Screening films that contain aluminium by ionisation energy

We search 9 films that contain aluminium for one with an ionisation energy of 2.0 eV, within 0.1 eV. One candidate at a time is calculated with PBEsol in VASP.

The table below lists the band gap for each candidate. These values come from earlier calculations.

| candidate | crystal structure | film | band gap (eV) |
|---|---|---|---|
| AlGaIn2P4(010) | Cm | 4.0 Å | 1.93 |
| AlIn2Sb2P(010) | Imm2 | 8.8 Å | 0.38 |
| Al3In2N5(001) | – | 10 Å, In at the surface | 0.37 |
| Al2O3(010) | Pbcn | 4.8 Å | 2.39 |
| Al2Ga2InP5(11-20) | R3m | 7.8 Å | 1.25 |
| Al5GaN6(10-10) | – | 9 Å, Al at the surface | 2.82 |
| AlGaIn3As5(010) | Cm | 8.4 Å | 0.99 |
| GaAlN2(100) | Pmn2_1 | 9.4 Å | 2.42 |
| AlGaAsP(11-20) | P3m1 | 7.9 Å | 1.58 |

The choice is guided by earlier results for films that contain aluminium. In these, the crystals with a larger band gap mostly also have a higher ionisation energy.

Starting with AlGaIn3As5(010), we obtain 5.0 eV.

The result is above the target. The next choice is a crystal with a smaller band gap: Al3In2N5(001), at 0.37 eV. It gives 2.0 eV.

This matches the target of 2.0 eV within the tolerance, so this crystal is the one we are looking for.